The formation energy of 12 crystals that contain vanadium is to be calculated with PBEsol in VASP 6.6.1, one candidate at a time, until one meets -2.1163 eV/atom within 0.1000 eV/atom.

The mean nearest-neighbour distance of each candidate is known from earlier calculations and is listed in the following table.

| candidate | structure | mean nearest-neighbour distance (Å) |
|---|---|---|
| Cs4LiV2AgO8 | Cm | 2.0854 |
| VGaO4 | Cmmm | 1.8754 |
| TaVO5 | Pm | 1.8190 |
| HfV7N8 | P2/m | 2.0094 |
| Sm2VZnO6 | P4/mmm | 2.0203 |
| V3Al3As8 | P-6 | 2.3889 |
| V2SiGe | Pmmm | 2.4857 |
| Ba2VBiO6 | P4/mmm | 2.1534 |
| Ca2ScVO6 | I4/m | 1.9960 |
| Hf3V3C4 | P3m1 | 2.1107 |
| V5In | Cmmm | 2.4916 |
| HfNb2VN4 | P2/m | 2.1488 |

Among crystals that contain vanadium, a larger mean nearest-neighbour distance has mostly gone with a higher formation energy in earlier results, which helped direct the search. The search starts with TaVO5, for which the formation energy is -2.5511 eV/atom. This is too low, so a crystal with a larger mean nearest-neighbour distance comes next: VGaO4, whose mean nearest-neighbour distance is 1.8754 Å. It gives -2.1291 eV/atom. After two runs, VGaO4 gives -2.1291 eV/atom, which meets the target of -2.1163 eV/atom.